Among 13 crystals of space group I-4m2, the one with a maximum zone-centre phonon frequency without LO shift of 153 cm⁻¹, within 30 cm⁻¹, is sought. Candidates are calculated one after another with MACE-MPA-0, using MACE 0.3.16.

The table below lists the volume per atom of each candidate as obtained in earlier calculations.

<table>
<tr><th>candidate</th><th>volume per atom (Å³)</th></tr>
<tr><td>MnCdTeSe</td><td>31.33</td></tr>
<tr><td>ZrNiRuSi2</td><td>14.73</td></tr>
<tr><td>LuNbSiGeO8</td><td>11.60</td></tr>
<tr><td>NaLiLu2O4</td><td>12.46</td></tr>
<tr><td>CaCoNiAs2</td><td>16.59</td></tr>
<tr><td>GeBiSbS4</td><td>24.10</td></tr>
<tr><td>Mg3Te2Se</td><td>31.68</td></tr>
<tr><td>BaCoPtAs2</td><td>21.50</td></tr>
<tr><td>GaB2PN2</td><td>9.58</td></tr>
<tr><td>La2ZnMo3O10</td><td>13.71</td></tr>
<tr><td>NbAl2Co</td><td>14.73</td></tr>
<tr><td>HfTiSiGeO8</td><td>10.91</td></tr>
<tr><td>BaNiCuSb2</td><td>23.83</td></tr>
</table>

Among crystals of space group I-4m2, earlier calculations indicate that those with a larger volume per atom generally have a lower maximum zone-centre phonon frequency without LO shift, and the selection was made on this basis. The first calculation, for GaB2PN2, yields a maximum zone-centre phonon frequency without LO shift of 701 cm⁻¹. To lower the result, a candidate with a larger volume per atom is selected: BaNiCuSb2 (23.83 Å³), giving 168 cm⁻¹. As the result lies within the tolerance, the search ended with this crystal.